Which of 12 crystals of space group R-3m that contain nitrogen has an elastic constant C44 of 71.4 GPa, within 6.0 GPa? The elastic constant C44 is calculated for one candidate at a time with PET-MAD-S 1.6 in UPET 0.3.1. The table lists the volume per atom of each candidate as obtained in earlier calculations.

\begin{tabular}{lr}
\hline
candidate & volume per atom (Å³) \\
\hline
Ca3MgC4N8 & 13.64 \\
HfV3N4 & 9.42 \\
ScZrN2 & 11.71 \\
ScAl2GaN4 & 9.25 \\
Zr2Hf3N5 & 11.85 \\
ScHfN2 & 11.50 \\
Sc3InN4 & 11.58 \\
GaBiN2 & 12.78 \\
Sc4InN5 & 11.51 \\
Li4BrN & 13.74 \\
AlWN2 & 9.09 \\
Zr2HfAl2N5 & 10.60 \\
\hline
\end{tabular}

In earlier results for crystals of space group R-3m that contain nitrogen, those with a larger volume per atom mostly showed a lower elastic constant C44. Candidates are chosen with this in mind.

The first candidate, Zr2HfAl2N5, gives an elastic constant C44 of 137.8 GPa. The value is too high. Zr2Hf3N5 is calculated next, because its volume per atom of 11.85 Å³ is larger. The result is 174.1 GPa. With Zr2Hf3N5 the result moved away from the target, so volume per atom is an imperfect guide. To lower the result, Li4BrN, with a larger volume per atom of 13.74 Å³, is calculated next: 26.3 GPa. A straight line through the last two results puts the target at a volume per atom of about 13.16 Å³. Of those left, GaBiN2 comes nearest (12.78 Å³) and gives 69.2 GPa. This crystal is therefore the one sought, and the search ends.